Tuning the volume per atom of W2Se3O3 (Cmm2) by pressure

The aim was to find the pressure at which W2Se3O3 (Cmm2) attained a volume per atom of 24.432 Å³ within 0.100 Å³. Calculations were performed with PBE+D3(BJ) in the unnamed plane-wave code. Only the settings 0, 0.5, 1 and 2 GPa were available for the calculations.

The first run, at 1 GPa, gave 23.663 Å³.

It is known that pressure lowers the volume per atom. As the current value was too low, 0.5 GPa was tried next and yielded 24.410 Å³. The target of 24.432 Å³ was thus met within the tolerance, and no further runs were made.